**Biaxial strain in the (0001) plane as a route to a target volume per atom in ReMoSe2S2 (P-6m2)**

Which biaxial strain in the (0001) plane gives ReMoSe2S2 (P-6m2) a volume per atom of 18.806 Å³, within 0.020 Å³, is determined here by calculations with r2SCAN+D3(BJ) in VASP 6.6.1. Runs could be performed at -1, -0.5, 0, +0.5 and +1 % and at no other settings.

Starting at -0.5 %, the value obtained is 18.601 Å³. The value so far was too low. Since stretching a crystal usually gives it more volume, the next run moved to +0.5 %, which gave 18.811 Å³. That result is within the tolerance, and no further runs were needed. An interpolation between the runs puts exactly 18.806 Å³ at about +0.476 %.